Which pressure gives PrBi2IO4 (P4/mmm) a density of 9.6 g/cm³, within 0.1 g/cm³? Calculations with PBEsol in the unnamed code settle this. Only 0, 4, 8, 12 and 16 GPa are available as settings for the runs.

Starting at 0 GPa, we obtain 8.4 g/cm³. With the value too low, we turn to 4 GPa, because pressure raises the density. This run gives 8.9 g/cm³. Fitting a straight line to the last two runs puts the target near 9.6 GPa. We take 8 GPa, the closest setting, which yields 9.3 g/cm³. The linear estimate from the last two runs points to about 11.0 GPa, so we run the nearest setting, 12 GPa, and get 9.6 g/cm³. With this result inside the tolerance, the search is complete.